Which of 14 crystals of three elements has a Debye temperature within 10 K of 96 K? Candidates are calculated one by one with PET-OMat-S in UPET.

For each candidate, the volume per atom from earlier calculations is given below.

\begin{tabular}{lr}
\hline
candidate & volume per atom (Å³) \\
\hline
V6WN7 (R-3) & 9.02 \\
TiFe6Si6 (P6/mmm) & 12.05 \\
AlCuO2 (R-3m) & 10.20 \\
HfFe6Si6 (P6/mmm) & 12.27 \\
In3As2P (I-4m2) & 28.55 \\
CoNi2Sn6 (I4/mmm) & 20.33 \\
Mg2CdBi2 (P-3m1) & 29.67 \\
TiMoN2 (Cc) & 10.00 \\
Mg3Te2Se (C222) & 28.12 \\
Si5Ge2Sn (Amm2) & 22.88 \\
TaNiSi (half-Heusler) & 15.09 \\
AgIrW2 (Pmm2) & 15.70 \\
TaSi2C3 (I-4m2) & 11.73 \\
Li5HfP3 (C2/c) & 17.58 \\
\hline
\end{tabular}

The candidates are crystals of three elements. For such crystals of three elements, earlier results link a larger volume per atom with a lower Debye temperature in most cases. The choice relies on this link.

In3As2P is calculated first and gives 252 K. The result is too high, so the next candidate has a larger volume per atom: Mg2CdBi2, at 29.67 Å³. It gives 97 K. The value falls inside the tolerance. This is the crystal the search was for.